The pressure at which La2VRuO6 (P4/mmm) attains a chosen volume per atom

Using VASP with PBE, we looked for the pressure at which La2VRuO6 (P4/mmm) attains a volume per atom of 12.04 Å³, accepting results within 0.03 Å³. Runs are available at 0, 2.5, 5 and 7.5 GPa and at no other settings.

Our first calculation was done at 0 GPa. It yields 12.28 Å³. The value so far is too high. Since pressure lowers the volume per atom, the next run moved to 2.5 GPa, which gave 12.12 Å³.

The last step went the right way but not far enough, so we continued to 7.5 GPa. This gives 11.83 Å³. From a straight line through the last pair of results, the target should be reached near 3.9 GPa. The nearest setting available to us is 5 GPa, and it yields 11.97 Å³. No available setting meets the tolerance. The target of 12.04 Å³ lies between the results for the neighbouring settings 2.5 GPa and 5 GPa, but neither is close enough. The nearer of the two is 5 GPa, at 11.97 Å³, and a straight line between the two results reaches the target at about 3.8 GPa.